**A set effective electron mass sought among crystals that contain cadmium**

The question was which of 15 crystals that contain cadmium came to an effective electron mass of 0.41 mₑ, within 0.03 mₑ. Candidates were calculated one after the other with PBE in the unnamed plane-wave code. The table below records the minimum direct gap of the candidates, taken from earlier calculations.

```
candidate	structure	minimum direct gap (eV)
Zn4CdGeO6	Cm	1.38
MgCd2O3	P3m1	0.32
Sr3Nb2CdO9	P-3m1	3.08
BeCd2Se2S	I-4m2	1.18
Mg3Cd3Se5S	P3m1	1.13
CdSiO3	Pmn2_1	1.78
NbVZnCdO7	P1	2.86
Zn3CdO4	Pm	0.34
Li2CdSiS4	I-4	3.26
ZnCd5Se6	R3	0.60
CaCdPF	P4/nmm	1.14
Mg4CdO5	R-3m	2.37
ZnCd4S5	Imm2	1.14
Cd6Te2SeS3	P31m	0.30
ZnCd5SeS5	P3m1	0.72
```

Previous results for crystals that contain cadmium had shown that the effective electron mass was mostly larger where the minimum direct gap was larger. This was used to pick candidates. Started with Sr3Nb2CdO9, which gave 0.89 mₑ. Result too high. Moved to a smaller minimum direct gap with CdSiO3 (1.78 eV): 0.43 mₑ. That matched the target of 0.41 mₑ within the tolerance, and the search among crystals stopped here.